## Finding a chosen Young's modulus among crystals that contain tin

Using MACE with MACE-MPA-0, the Young's modulus is calculated for one of 14 crystals that contain tin after another, until one comes within 7 GPa of 28 GPa.

Here are the candidates together with their volume per atom, as found in earlier calculations.

| candidate | volume per atom (Å³) |
|---|---|
| Mg3Hf4SnO12 (Im-3) | 12.1 |
| NaLaSn2O6 (Pmm2) | 13.6 |
| Si6GeSnC6 (R3m) | 12.4 |
| MoSn2 (P6_222) | 19.6 |
| Ba3GeSnB6O16 (P1) | 12.8 |
| Si4GeSn2CO16 (C2) | 15.0 |
| Si3Sn3Pb4 (Cm) | 32.4 |
| ZrWSn2S8 (C2/m) | 23.3 |
| AgSnBO4 (I-4) | 13.9 |
| MoSn2 (P6_422) | 19.6 |
| Cd2Ni3Sn2 (C2/m) | 18.2 |
| NbSnPb2O6 (P4/mmm) | 14.0 |
| GeSnS2 (Cm) | 23.2 |
| Sn3PbS4 (R-3m) | 25.6 |

For crystals that contain tin, earlier results point to a simple pattern: the volume per atom and the Young's modulus tend to move in opposite directions. A larger volume per atom mostly means a lower Young's modulus, and the choice follows from that.

1. The first crystal calculated is NbSnPb2O6. Its Young's modulus is 148 GPa.
2. Since the result is above the target, a crystal with a larger volume per atom comes next. Sn3PbS4, at 25.6 Å³, gives 58 GPa.
3. Too high. Moving to a larger volume per atom, the next choice is Si3Sn3Pb4 (32.4 Å³), which yields 31 GPa.

This is the crystal that was being looked for, so the search ends here.